From 14 crystals of space group C2/m that contain nitrogen, a crystal is to be identified whose effective electron mass is 0.288 mₑ, within 0.030 mₑ. The effective electron mass is obtained one candidate at a time from PBEsol calculations in VASP 6.6.1.

The values of band gap from earlier calculations are collected in the following table.

```
candidate    band gap (eV)
Sc2AlIn2N5           1.496
Y2Sc2GaN5            0.428
YSc6InN8             0.311
ScIn2BN4             0.381
Sc6AlInN8            0.491
Hf3SiGe2N8           1.177
Sc2Al2GaN5           1.159
Y2ScAl2InN6          0.863
ScAl6GaN8            2.561
ScAl3N4              2.127
Ca2CdC3N6            2.931
TiMoN2O2             1.529
ScGaIn4N6            0.469
YGaN2                1.486
```

Earlier results for crystals of space group C2/m that contain nitrogen show that those with a larger band gap mostly have a larger effective electron mass. This guides the choice of candidates.

The first candidate is ScGaIn4N6, whose effective electron mass comes out as 0.102 mₑ. Since the value is too low, a candidate with a larger band gap is chosen, namely Sc2Al2GaN5 (1.159 eV). The calculation gives 0.407 mₑ. A straight line through the last two results puts the target at a band gap of about 0.890 eV. Of the crystals left, Y2ScAl2InN6 comes nearest, with 0.863 eV. It gives 0.356 mₑ. The last two results, joined by a straight line, point to a band gap of about 0.468 eV. The nearest candidate left is Sc6AlInN8 (0.491 eV), which gives 0.272 mₑ. The search is thus complete: this crystal meets the requirement within the tolerance.